Goal: find among 9 films with (001) faces one with a density of states near the Fermi level of 0.551 states/eV per atom within 0.060 states/eV per atom. Candidates are calculated one after another using PBEsol in Quantum ESPRESSO. Table of mean nearest-neighbour distances, one per candidate, from earlier calculations:

\begin{tabular}{lrrr}
\hline
candidate & crystal structure & film & mean nearest-neighbour distance (Å) \\
\hline
Zr2HfN3(001) & Immm & 14.4 Å & 2.2067 \\
AuPt3(001) & C2/c & 6.9 Å & 2.7433 \\
Cu(001) & fcc & 19.6 Å & 2.5051 \\
Y(001) & fcc & 5.0 Å & 3.3644 \\
SiP2(001) & Pa-3 & 8.5 Å & 2.2115 \\
NbV2Si6(001) & C222 & 12.8 Å & 2.4823 \\
HfTaC2(001) & – & 9 Å, Hf at the surface & 2.2026 \\
Zr2Ag(001) & I4/mmm & 6.1 Å & 2.9374 \\
NiPt2Te3(001) & C2/m & 7.6 Å & 2.4872 \\
\hline
\end{tabular}

Among films with (001) faces, a larger mean nearest-neighbour distance mostly goes with a higher density of states near the Fermi level. This is known from earlier results. The search uses it to pick candidates. The first candidate is AuPt3(001). Its density of states near the Fermi level comes out as 1.567 states/eV per atom. The result is above the target. SiP2(001) has a smaller mean nearest-neighbour distance (2.2115 Å) and is tried next. It gives 0.089 states/eV per atom. Drawing a straight line through the last two results gives a mean nearest-neighbour distance of about 2.3777 Å. NbV2Si6(001), at 2.4823 Å, is the nearest candidate left. Its result is 0.654 states/eV per atom. No crystal found. Expected mean nearest-neighbour distance: between 2.2115 Å and 2.4823 Å, going by the results and the rule used to guide the search. No candidate left to try lies in that interval. Best result was NbV2Si6(001), with 0.654 states/eV per atom.